For Mo4Te3SeS4 (Cm), I searched for the biaxial strain in the (100) plane that brings the density to 6.87 g/cm³ ± 0.02 g/cm³. All runs used PBE+D3(BJ) in VASP. My runs are restricted to a fixed set of settings, namely -1.6, -0.8, 0, +0.8 and +1.6 %.

I started at 0 % and obtained 6.70 g/cm³.

So far the result is too low. It is known that stretching a crystal usually lowers its density. On that basis I continued with −1.6 %, which gave 6.87 g/cm³. The result lies within the tolerance of the target, so no further runs are needed.